Using PET-OMat-S in UPET, we look for the biaxial strain in the (001) plane that brings the strain normal to the plane of YScSi2O7 (C2) to -0.709 %, within 0.200 %. We're limited here, because the only settings available for a run are -1.5, -0.75, +0.75 and +1.5 %.

The first run is at -1.5 %, and it comes out at 1.597 %. What we have so far is too high. Physics helps here: a crystal that is stretched in a plane usually gets thinner across it. Following that, the next setting is +0.75 %, and it gives -0.777 %. That is within the tolerance of the target, so the search stops here.